### Matching a set electron affinity among films that contain copper

The question is which of 11 films that contain copper reaches an electron affinity of 2.0 eV, within 0.1 eV. Candidates are calculated one after another using PBE in SIESTA 5.4.2. Band gap of each candidate, from earlier calculations:

| candidate | crystal structure | film | band gap (eV) |
|---|---|---|---|
| CaCuP(11-20) | P6_3/mmc | 8.1 Å | 0.9 |
| SrCuO2(001) | Cmcm | 4.0 Å | 0.4 |
| GaCuSe2(110) | I-42d | 8.1 Å | 1.1 |
| AlCuTe2(110) | I-42d | 8.6 Å | 1.0 |
| CuScO2(11-20) | P6_3/mmc | 4.9 Å | 2.1 |
| GaCuS2(110) | I-42d | 7.6 Å | 1.6 |
| MgZn3CdCuO6(10-10) | – | 10 Å, Cu at the surface | 0.3 |
| LiCuS(11-20) | P6_3/mmc | 5.8 Å | 2.0 |
| CuAuI2(11-20) | P3m1 | 4.4 Å | 1.9 |
| LaYCu2O4(11-20) | – | 8 Å, Y at the surface | 2.3 |
| LiCuSi4N6(110) | – | 9 Å, Cu at the surface | 2.5 |

Guide for the choice: in earlier results for films that contain copper, band gap and electron affinity mostly move in opposite directions, a larger band gap with a smaller electron affinity.

A first calculation for GaCuSe2(110) gives 4.0 eV. The value lies above the target. A larger band gap is called for, and LaYCu2O4(11-20), at 2.3 eV, gives 2.0 eV. That matches the target of 2.0 eV within the tolerance. Search done after two runs.